We want to find the pressure at which the band gap of CdF2 (fluorite) reaches 5.22 eV, within 0.01 eV. To answer this, we run HSE06@PBE calculations in GPAW. We take the crystal structures as relaxed earlier with r2SCAN. Keep in mind that runs are possible at 0, 1.5, 3 and 4.5 GPa and at no other settings.

A first run at 0 GPa gives a value of 5.09 eV. Since the first run sat at an extreme setting and gave too low a value, only one direction is left to search. The next run used 1.5 GPa. It gave 5.13 eV. By a linear estimate through the last two runs, the target lies near 4.9 GPa. The run at 4.5 GPa, the nearest available setting, gives 5.22 eV. With this, the target of 5.22 eV is met within the tolerance, and we stop.

For reference, here are all of these runs again, in the order in which they were made.

```
pressure (GPa)  band gap (eV)
0                        5.09
1.5                      5.13
4.5                      5.22
```